### Finding the biaxial strain in its plane at which GeS2 (single layer) reaches a target band gap

The task is to find the biaxial strain in its plane at which GeS2 (single layer) has a band gap of 1.36 eV, to within 0.01 eV. Calculations with PBE, performed in CP2K 2026.2, provide the answer. Only the settings -0.8, 0, +0.8 and +1.6 % can be used in the calculations.

A first calculation is made at 0 %. The result is 1.30 eV. Too low so far. To find out which way the value moves, we try -0.8 % and obtain 1.36 eV. With this value the target of 1.36 eV is met within the tolerance, and the search is finished.